Goal: find the pressure at which ZrHfO4 (P-4m2) has a density of 8.294 g/cm³ (±0.010 g/cm³). All runs used PBE in VASP. Runs are only available at 0, 2, 4 and 6 GPa.

The first run, at 0 GPa, gives 8.113 g/cm³. The value is too low, and since pressure raises the density, the next run uses 2 GPa. It gives 8.208 g/cm³.

Drawing a straight line through the last two results gives about 3.8 GPa. At 4 GPa, the closest setting, the result is 8.297 g/cm³. This is within the tolerance, and the search is done.